Of 13 crystals of space group P4/mmm, the one whose elastic constant C33 equals 347 GPa to within 20 GPa is to be identified. Calculations are done singly, with PBE using GPAW 26.7.0.

The candidates and their mean nearest-neighbour distance, as obtained in earlier calculations, are as follows.

```
candidate  mean nearest-neighbour distance (Å)
CuGePF                                   2.238
InCu                                     2.871
KLaHf2O6                                 2.230
ScBN2                                    2.106
TiNbC2                                   2.204
NaAgCl2                                  2.812
HfTiC2                                   2.254
ZrAlC2                                   2.233
Ta3NbC4                                  2.232
ZrTiPb2O6                                2.163
BaSrZr2O6                                2.261
ZrHfSi2                                  2.689
PdIr                                     2.745
```

Among crystals of space group P4/mmm, a larger mean nearest-neighbour distance has in earlier results mostly gone with a lower elastic constant C33, and the selection is made accordingly.

Starting with TiNbC2, the result was 633 GPa. The value lies above the target. The next calculation was for PdIr, which has a larger mean nearest-neighbour distance (2.745 Å), and the result was 341 GPa. This identifies the crystal in question, and no further candidates were examined.